## Crystals that contain magnesium screened for a wanted Debye temperature

Among 9 crystals that contain magnesium, we looked for a Debye temperature of 201.90 K, within 10.00 K. The Debye temperature was computed with PET-MAD-S 1.6 in UPET for one candidate at a time.

The candidates and their mean nearest-neighbour distance, taken from earlier calculations, are given below.

| candidate | mean nearest-neighbour distance (Å) |
|---|---|
| Mg2Zn2HF7 (Cm) | 1.905 |
| MgSnCS (R3m) | 2.219 |
| MgHgS2 (R3m) | 2.485 |
| Mg4TeS3 (P3m1) | 2.487 |
| Mg5Zn3Se4S4 (Cm) | 2.442 |
| MgGeCS (Pmm2) | 2.103 |
| MgCd7Se2S6 (P3m1) | 2.541 |
| MgO (zinc blende) | 1.977 |
| MgZn4SeS4 (R3m) | 2.357 |

Earlier results for crystals that contain magnesium show that those with a larger mean nearest-neighbour distance mostly have a lower Debye temperature. We used this to guide the choice.

For MgGeCS, the first candidate, the Debye temperature is 475.61 K.

To lower the result, we chose MgCd7Se2S6, whose mean nearest-neighbour distance is larger (2.541 Å). This gives 207.04 K.

It is therefore the crystal we were looking for. The search took two runs.